# Selecting from crystals of four elements by longitudinal speed of sound

Among 9 crystals of four elements, we look for a longitudinal speed of sound of 6.25 km/s, to within 0.10 km/s, running PET-OMAD-S in UPET 0.3.1 for one candidate after another. Listed below: the known mean atomic mass of all candidates.

```
candidate,mean atomic mass (u)
MgPb4TeSe4 (R3m),129.7
Sn4Te2SeS (C2/m),105.1
Si3GeSnPb3 (Cm),112.1
TaNb2CN2 (P-6m2),67.8
Ge2SnSe2S (P3m1),75.7
LiIn2BiSe2 (I-4m2),100.6
Ta3VW2N6 (Pmm2),87.1
Zr3Ru2WSi3 (Amm2),82.7
Hf4Ti2CN5 (P-3m1),74.3
```

Earlier results for crystals of four elements show that those with a higher mean atomic mass mostly have a lower longitudinal speed of sound. This guides the choice.

The first candidate is LiIn2BiSe2, and its longitudinal speed of sound comes out as 2.83 km/s. Since the result falls short of the target, TaNb2CN2 follows, with a lower mean atomic mass of 67.8 u, and yields 7.09 km/s. Drawing a straight line through the last two points suggests a mean atomic mass of roughly 74.3 u, so Hf4Ti2CN5 (74.3 u) is next. It gives 6.21 km/s. The search ends here, after three runs: this crystal meets the target, 6.25 km/s.